This section looks for a crystal among 14 crystals of space group P-4m2 whose band gap is 1.241 eV, within 0.090 eV. Candidates are calculated one after another with PBE in Quantum ESPRESSO 7.5. Before these calculations, the crystal structures had been relaxed with PBEsol.

Already available for all candidates is the mean atomic mass, given in this table.

| candidate | mean atomic mass (u) |
|---|---|
| Ni2BrN | 52.82 |
| Ni2NCl | 41.71 |
| MgCdTe2 | 97.98 |
| Ni2CuAg3Sn2 | 92.75 |
| GaAlAs2 | 61.64 |
| AlBN2 | 16.45 |
| ZrSiO4 | 30.55 |
| AlBSb2 | 70.33 |
| SiC3 | 16.03 |
| AlIn3P4 | 61.92 |
| NbAlO4 | 30.65 |
| Ni2NF | 37.60 |
| TiGeO4 | 30.75 |
| ZrGeO4 | 37.98 |

The choice of candidates follows a pattern seen in earlier results for crystals of space group P-4m2: a higher mean atomic mass mostly comes with a smaller band gap.

Starting with Ni2NF, the calculation gives 0.000 eV. Too low. The search turns to SiC3, whose mean atomic mass of 16.03 u is lower, and finds 1.291 eV. Here the search is complete. This is the crystal that matches 1.241 eV.